We now ask which of 12 crystals that contain gallium has a band gap of 4.41 eV, within 0.20 eV, calculating the band gap for one candidate at a time with HSEsol in the unnamed code. Before these calculations were made, the crystal structures had been relaxed with a different method, PBE. The table below lists the mean atomic mass of every candidate, which is known in advance.

```
candidate            mean atomic mass (u)
Al4Ga4SiGe3O20 (P1)                  29.8
AlGaSiO5 (Pc)                        25.6
Gd2AlGaO6 (R-3)                      50.7
AlGaIn3P3N2 (Cm)                     56.2
Ga2PN (P3m1)                         46.1
Al2GaInSb4 (Cm)                      90.7
GaInCdO4 (R3m)                       51.6
ScGaO3 (Cm)                          32.5
GaIn2P3 (Cm)                         65.4
GaN (zinc blende)                    41.9
YGa2InN4 (Cm)                        49.9
ScAlGaN3 (C2/c)                      30.6
```

Our choice is guided by earlier results for crystals that contain gallium, in which a higher mean atomic mass mostly went along with a smaller band gap. Beginning with Al4Ga4SiGe3O20, we find a band gap of 4.80 eV. Since the result is too high, ScGaO3 comes next. Its mean atomic mass of 32.5 u is higher. The calculation gives 4.43 eV. With this result inside the tolerance, we have found the crystal we were looking for.